# Strain along [001] under uniaxial stress needed to reach a target Fermi velocity in Au2PdPt (P2/m)

Using PBE in SIESTA, we determine at which strain along [001] under uniaxial stress the Fermi velocity of Au2PdPt (P2/m) comes to 4.975 ×10⁵ m/s, within 0.005 ×10⁵ m/s. Keep in mind that runs exist only for 0, +0.5, +1 and +1.5 %, so the answer must be one of these settings.

We begin at 0 %, where the calculation gives 5.087 ×10⁵ m/s. The search began at one boundary of the settings, where the value proved too high. Moving to the only side left, it tries +0.5 % and finds 5.054 ×10⁵ m/s.

Drawing a straight line through the last two points gives about +1.70 % for the target. The nearest setting we can use is +1.5 %. It gives 4.977 ×10⁵ m/s. This is within the tolerance, so the search ends here.